Searching films with (11-20) faces for a target ionisation energy

Using PBE in VASP 6.6.1, candidates from 11 films with (11-20) faces are calculated one after the other until one has an ionisation energy within 0.070 eV of 5.120 eV. No relaxation was part of these runs. The structures had already been relaxed with PBEsol.

Band gaps for each candidate, from earlier calculations:

| candidate | crystal structure | film | band gap (eV) |
|---|---|---|---|
| AlH3(11-20) | R-3c | 11.0 Å | 2.081 |
| Ge2SnSe3(11-20) | P3m1 | 6.0 Å | 0.429 |
| GaCuSeS(11-20) | P3m1 | 7.7 Å | 0.730 |
| ScInN2(11-20) | R-3m | 9.8 Å | 0.472 |
| AlIn4As2P3(11-20) | R3m | 8.3 Å | 1.287 |
| ZnCdTeSe(11-20) | P3m1 | 4.3 Å | 2.410 |
| Na2HCl(11-20) | R-3m | 7.4 Å | 3.319 |
| CdS(11-20) | NiAs type | 11.5 Å | 1.304 |
| Ge2SnS3(11-20) | P3m1 | 7.7 Å | 0.898 |
| Mg3P2(11-20) | P-3m1 | 6.2 Å | 0.689 |
| Ge3Sn(11-20) | P3m1 | 6.2 Å, H-capped | 1.776 |

Guiding the choice: in earlier results for films with (11-20) faces, those with a larger band gap mostly had a higher ionisation energy. First candidate: Mg3P2(11-20), with an ionisation energy of 4.630 eV. The result lies below the target, so the search moves to a larger band gap. CdS(11-20), at 1.304 eV, gives 6.193 eV. The linear estimate from the last two results is a band gap of about 0.882 eV. Of the crystals left, Ge2SnS3(11-20), at 0.898 eV, is nearest, and it gives 4.698 eV. The two most recent results, joined by a straight line, point to a band gap of roughly 1.013 eV. AlIn4As2P3(11-20), with 1.287 eV, is the nearest remaining candidate, and its calculation gave 5.187 eV. Close enough to 5.120 eV. This crystal is the one, found after four runs.